Looking among 9 crystals that contain selenium for a maximum zone-centre phonon frequency without LO shift of 3135.1 cm⁻¹ within 6.0 cm⁻¹. Maximum zone-centre phonon frequency without LO shift is calculated for one candidate at a time, with rVV10 in the unnamed code.

The mean nearest-neighbour distance of each candidate is known from earlier calculations.

```
candidate   structure  mean nearest-neighbour distance (Å)
Zn2Al2Se5       P-3m1                                 2.48
HSeC2            C2/c                                 1.37
CdCoSe2         P-4m2                                 2.64
GaAgSeS         P-6m2                                 2.45
Hf3SeS5            R3                                 2.58
Pt3SnSe4S4       P2/m                                 2.52
MoTeSe         P6_3mc                                 2.64
TaWSe4          P-3m1                                 2.60
PtMoSe4         P-6m2                                 2.59
```

Earlier results for crystals that contain selenium show that those with a larger mean nearest-neighbour distance mostly have a lower maximum zone-centre phonon frequency without LO shift. This guides the choice.

Run 1 is MoTeSe, with maximum zone-centre phonon frequency without LO shift at 302.1 cm⁻¹. The result is too low, so HSeC2 follows, its mean nearest-neighbour distance smaller at 1.37 Å. Result 3139.3 cm⁻¹. It is within tolerance, so this is the crystal sought.